### Among crystals that contain gallium, a crystal with the wanted volume per atom

The volume per atom of 14 crystals that contain gallium is calculated one by one with PBE in VASP until one comes within 0.50 Å³ of 21.23 Å³. The mean atomic mass of each candidate is already known and is listed below.

```
candidate,structure,mean atomic mass (u)
GaBi2Sb3S,P-62m,126.4
GaAs3,P3m1,73.6
GaP,Pmmm,50.3
Ga3As4Se,P3m1,73.5
ZnGa2F,P4/mmm,56.0
Sc2GaS,P6/mmm,47.9
GaIn2As3,P4mm,87.4
Sc2GaS,P4/mmm,47.9
Sc2GaN2,P-6m2,37.5
GaInO,P6/mmm,66.8
Li3Ga2Sb3,Pm-3m,65.7
Ga4BAs3,I-42m,64.3
Na2GaCl3,P4/mmm,37.0
GaInTe3,R-3m,113.5
```

Since earlier results for crystals that contain gallium show a higher mean atomic mass mostly going with a larger volume per atom, the mean atomic mass is used to guide the choice.

The first result is that of Li3Ga2Sb3: 22.76 Å³.

The result is too high. Turning to a lower mean atomic mass, the next candidate is ZnGa2F (56.0 u), which gives 16.69 Å³.

A straight line through the last two results puts the target at a mean atomic mass of about 63.3 u. Of the candidates left, Ga4BAs3 comes nearest (64.3 u), and it gives 21.03 Å³.

The search ends here, as this crystal is the one that was looked for.